Finding a crystal with a chosen minimum direct gap among crystals of space group P3m1 that contain oxygen

This section searches 8 crystals of space group P3m1 that contain oxygen for a minimum direct gap of 2.4 eV, with a tolerance of 0.1 eV. The minimum direct gap is calculated for each candidate in turn, with WC in Quantum ESPRESSO 7.5. All structures used here had previously been relaxed with PBE. The candidates and their known mean atomic mass are as follows:

```
candidate	mean atomic mass (u)
La2LuYO6	64
LaAlO3	43
La2YScO6	51
LaYO3	55
LaLuY2O6	59
LaLuO3	72
LaScO3	46
MgZnO2	30
```

In earlier results for crystals of space group P3m1 that contain oxygen, mean atomic mass and minimum direct gap have mostly risen together, a higher mean atomic mass going with a larger minimum direct gap. This helps decide which candidate to try. For the first candidate, LaLuY2O6, the result is 4.1 eV. The result is above the target. The next candidate, LaAlO3, has a lower mean atomic mass of 43 u and gives 2.4 eV. Since the value is within the tolerance, this crystal is the answer, and no further crystals need to be checked.